At which pressure does the lattice parameter c of VCl3 (R-3) reach 15.935 Å, within 0.060 Å? Calculations with PBE+D3(BJ) in GPAW 26.7.0 answer this. Each run must use one of the following settings: 0, 2, 4 and 6 GPa.

A first run at 0 GPa yields 17.185 Å. It is known that pressure usually shortens the lattice parameters. As the value so far is too high, 4 GPa is chosen next and yields 16.212 Å. From a straight line through the last two results, the target lies near 5.1 GPa. At 6 GPa, the closest available setting, the result is 15.962 Å. With this result inside the tolerance, the search for 15.935 Å is complete.